Among 12 crystals of space group P4mm that contain oxygen, we look for a maximum atomic spin moment of 3.68 μB, allowing 0.10 μB. Candidates are calculated one after another with rev-vdW-DF2 in VASP 6.6.1. From earlier calculations, the candidates have the following values of volume per atom.

```json
[
  {"candidate": "TiSbO3", "volume per atom (Å³)": 13.12},
  {"candidate": "Zn2Cu3Ge3O8", "volume per atom (Å³)": 13.83},
  {"candidate": "CoRuSb2O6", "volume per atom (Å³)": 12.85},
  {"candidate": "MnPO3", "volume per atom (Å³)": 11.61},
  {"candidate": "MnSbO3", "volume per atom (Å³)": 12.32},
  {"candidate": "LaFeO3", "volume per atom (Å³)": 12.15},
  {"candidate": "ScFeO3", "volume per atom (Å³)": 11.97},
  {"candidate": "CoNiBi2O6", "volume per atom (Å³)": 11.61},
  {"candidate": "CdCu2SnO4", "volume per atom (Å³)": 14.07},
  {"candidate": "TiBiO3", "volume per atom (Å³)": 12.92},
  {"candidate": "CoIrBi2O6", "volume per atom (Å³)": 12.27},
  {"candidate": "Sc2CoIrO6", "volume per atom (Å³)": 11.56}
]
```

Earlier results for crystals of space group P4mm that contain oxygen show that those with a larger volume per atom mostly have a smaller maximum atomic spin moment, which guides our choice among them. Starting with MnSbO3, we obtain a maximum atomic spin moment of 3.27 μB. The value is too low, and LaFeO3, having a smaller volume per atom of 12.15 Å³, is therefore examined. It gives 3.43 μB. By a linear estimate the target lies at a volume per atom of about 11.88 Å³. ScFeO3 (11.97 Å³) is the nearest candidate left and gives 3.66 μB. With 3.66 μB, ScFeO3 reaches the target of 3.68 μB. The search took three runs.